Searching crystals that contain thallium for a crystal with a given shear modulus

We calculate the shear modulus of 10 crystals that contain thallium one by one with PET-MAD-S 1.6 in UPET 0.3.1 until one reaches 26.64 GPa within 1.00 GPa. Earlier calculations provide the formation energy of each candidate, listed below.

| candidate | formation energy (eV/atom) |
|---|---|
| TlSiP (R3m) | 0.148 |
| CsTlBrF (P4mm) | -1.940 |
| Li3TlTe3 (Pm-3m) | -0.630 |
| KIn2TlC2 (P-6m2) | 0.746 |
| LiIn2TlC2 (P-6m2) | 0.315 |
| NaIn2TlC2 (P-6m2) | 0.759 |
| Tl2BC2 (I4/mmm) | 1.118 |
| CsTlIBr (P4/mmm) | -1.443 |
| AlGa3TlP5 (R3m) | -0.396 |
| CsTlCl2 (P-3m1) | -1.703 |

The search relies on earlier results for crystals that contain thallium, in which a higher formation energy mostly comes with a higher shear modulus. We start with LiIn2TlC2, which gives 15.61 GPa. The result is too low, so we move to a crystal with a higher formation energy: Tl2BC2, with 1.118 eV/atom. It gives 26.57 GPa. The result identifies this crystal as the one sought, which completes the search.